This section follows a search for the biaxial strain in the (0001) plane that brings the in-plane stress of WTeSe (P6_3mc) to -3.30 GPa, with a tolerance of 0.30 GPa, based on PBE+D3(BJ) runs in the unnamed plane-wave code. Runs are available at -1.5, -0.75, +0.75 and +1.5 % and at no other settings, which means the setting in question can only be one of these.

The initial run is made at +0.75 % and gives 1.41 GPa. It is known that more stretching needs more tensile stress. With the current value too high, this pointed the search toward -0.75 %, and the run there gave -1.50 GPa.

A straight line through the last two runs reaches the target at about -1.68 %, so the nearest available setting, -1.5 %, is taken next and gives -3.10 GPa. The result is within the tolerance of the target, which concludes the search.